### Using the pressure to bring the mean nearest-neighbour distance of Ti8Si5Ge3 (Cm) to a wanted value

Using MACE 0.3.16 and MACE-MPA-0, we search for the pressure at which Ti8Si5Ge3 (Cm) reaches a mean nearest-neighbour distance of 2.50 Å within 0.01 Å. Calculations are available only at the following settings: 0, 2, 4 and 8 GPa.

The first run, at 0 GPa, gives 2.54 Å. Recall that pressure usually brings the atoms closer together. The value so far being too high, the next run takes 2 GPa, and the result is 2.53 Å.

From a linear estimate based on the last two results, the target lies near 8.0 GPa. At 8 GPa, the closest setting, the result is 2.50 Å. With this result inside the tolerance, the search ends after three runs.

All of the runs discussed in the steps above are summarised in the table that follows, in the order they were made.

| pressure (GPa) | mean nearest-neighbour distance (Å) |
|---|---|
| 0 | 2.54 |
| 2 | 2.53 |
| 8 | 2.50 |